Finding the right pressure for the lattice parameter b of Se (C2/m)

The question was at which pressure the lattice parameter b of Se (C2/m) reaches 3.819 Å, to within 0.003 Å. I've tried to answer it with LDA calculations in SIESTA 5.4.2. The set-up only allows runs at 0, 1.5, 3, 4.5 and 6 GPa, so I can't check any intermediate values.

I started at 0 GPa, which gave 3.848 Å. So far the value had come out too high. As pressure usually shortens the lattice parameters, the sensible next step was 1.5 GPa, and that run gave 3.824 Å. Still short of the target, though heading the right way, so I pushed on to 3 GPa and got 3.817 Å. That falls within the tolerance, so no further runs were needed.